Biaxial strain in the (001) plane as a means to set the volume per atom of TiSi (Cmmm)

This search seeks the biaxial strain in the (001) plane at which the volume per atom of TiSi (Cmmm) equals 14.394 Å³ within 0.030 Å³, computed with PBE in VASP 6.6.1. The accessible settings are restricted to -1, 0, +1 and +2 %.

The run at 0 % returns 14.568 Å³. The current value is too high, and stretching a crystal usually gives it more volume. The search therefore moves to -1 %, with 14.403 Å³. This meets the target of 14.394 Å³ within tolerance, ending the search after two runs.